## Effective hole mass of crystals that contain aluminium: locating a target value

Which of the 12 crystals that contain aluminium has an effective hole mass of 0.246 mₑ, within 0.060 mₑ, is found by calculating candidates in turn with GLLB-SC in GPAW 26.7.0. The crystal structures had been relaxed with PBEsol beforehand. For each candidate, the band gap is already available from previous calculations:

| candidate | structure | band gap (eV) |
|---|---|---|
| Al3InN4 | P3m1 | 2.65 |
| Al3GaP4 | P-43m | 2.77 |
| GaAlP2 | P-4m2 | 2.64 |
| AlBAs2 | P3m1 | 0.61 |
| AlGaO3 | R-3 | 6.71 |
| AlGa5P6 | Cm | 2.61 |
| Al2O3 | R-3c | 9.61 |
| Al6SbAs2P3 | C2 | 1.83 |
| AlGaIn2O6 | R3 | 4.29 |
| Al2AsP | P3m1 | 2.94 |
| Al2SbAs | Pmn2_1 | 1.56 |
| ScAlN2 | R-3m | 2.33 |

Within crystals that contain aluminium, earlier results show that candidates with a larger band gap mostly have a larger effective hole mass. The next candidate is chosen accordingly. We start with Al6SbAs2P3. The result is 0.332 mₑ. Too high, so a smaller band gap is chosen: Al2SbAs, at 1.56 eV. Result: 0.359 mₑ. Contrary to the rule of thumb, Al2SbAs lies further from the target. Hence the band gap does not decide alone, and the search goes on. Since the value exceeds the target, we move to a smaller band gap and take AlBAs2, whose band gap is 0.61 eV. The result is 0.270 mₑ. The result is within the tolerance, so this is the crystal that was looked for.